**Finding a crystal with a given minimum direct gap among crystals that contain selenium**

Using GPAW with local orbitals with PBE, the minimum direct gap was computed candidate by candidate to find which of 15 crystals that contain selenium comes to 2.0 eV within 0.1 eV. The geometries used here come from an earlier relaxation with PBEsol.

Already available for all candidates is the mean atomic mass, as listed here.

| candidate | mean atomic mass (u) |
|---|---|
| Cd2TeSe (R3m) | 108 |
| Zn4SeS3 (P3m1) | 55 |
| Pb3TeSe2 (P2_1/m) | 151 |
| Al4SeS3 (Pm) | 35 |
| Pb2SeS (P4/mmm) | 131 |
| CdSe (wurtzite) | 96 |
| FeSeS (Pmn2_1) | 56 |
| Zn2SeS (R3m) | 60 |
| GaCuSe2 (I-42d) | 73 |
| Zn4TeSe3 (Cm) | 78 |
| Ga4SeS3 (Pm) | 57 |
| Ge2TeSe (R-3m) | 88 |
| PbSe (rock salt) | 143 |
| MgZn2Se3 (Imm2) | 65 |
| Pb2TeSe (R-3m) | 155 |

In earlier results for crystals that contain selenium, a higher mean atomic mass usually came with a smaller minimum direct gap. Candidates were selected with this in mind.

First in line is Zn4SeS3, yielding 1.7 eV. Since the value falls short, a candidate with a lower mean atomic mass comes next. That is Al4SeS3 (35 u), which gives 2.0 eV. The search thus ends with this crystal, which meets the target within the tolerance.